## Determining the strain along [100] under uniaxial stress that yields a target mean nearest-neighbour distance in Fe2Co3Pt3 (P4mm)

For Fe2Co3Pt3 (P4mm), the strain along [100] under uniaxial stress is to be found at which the mean nearest-neighbour distance equals 2.4987 Å within 0.0009 Å. To this end, a series of calculations is performed in LAMMPS with EAM. Runs were possible at -1, -0.5, 0, +0.5 and +1 % only, and the discussion below is confined to these settings.

Beginning at 0 %, the first run returns 2.5004 Å. The result is too high. Since one run alone does not indicate the direction in which to proceed, a further calculation follows at +1 %, which yields 2.4921 Å. The target falls between the values obtained at 0 % and at +1 %. A run at +0.5 %, lying between them, yields 2.4961 Å. A linear interpolation between the results for 0 % and +0.5 % suggests that the target of 2.4987 Å would be reached at approximately +0.20 %. These two settings are neighbours, however, and neither yields a result within the tolerance, so the search ends without a match. The closer of them is 0 %, with 2.5004 Å.